### Crystals that contain mercury screened by effective hole mass

Which of 10 crystals that contain mercury has an effective hole mass of 0.501 mₑ, within 0.050 mₑ? We calculate the effective hole mass with PBE in the unnamed plane-wave code, one candidate at a time. For each candidate, the minimum direct gap is available from earlier calculations:

\begin{tabular}{lr}
\hline
candidate & minimum direct gap (eV) \\
\hline
Sc2HgS4 (P-42m) & 1.59 \\
Be3CdHgSe5 (Imm2) & 1.16 \\
Hg2Pb2SeS3 (R3m) & 0.75 \\
Zn5HgSe2S4 (Cm) & 0.81 \\
CaMg2HgS4 (R3m) & 1.63 \\
SrHgPCl (Pmm2) & 0.82 \\
Zn3HgTe2SeS (Cm) & 0.34 \\
GaInHgTe4 (I-4) & 0.61 \\
Ba4HgSnS6 (P-3m1) & 1.14 \\
Be3HgO4 (Amm2) & 1.24 \\
\hline
\end{tabular}

We can use a trend from earlier results for crystals that contain mercury: those with a larger minimum direct gap mostly show a larger effective hole mass.

First, Zn3HgTe2SeS is calculated, with a result of 0.108 mₑ. The value is too low. GaInHgTe4, whose minimum direct gap is larger at 0.61 eV, comes next and gives 0.164 mₑ. Because the last result is too low, the next choice is Hg2Pb2SeS3, a crystal with a larger minimum direct gap (0.75 eV). It gives 0.682 mₑ. The outcome of this search is negative. Based on the results in hand and on the rule that steered the choice of candidates, we expected the right crystal to have a minimum direct gap somewhere between 0.61 eV and 0.75 eV. The remaining candidates all lie outside that range, so no further run was set up. Of the crystals computed, Hg2Pb2SeS3 gave the nearest value, 0.682 mₑ.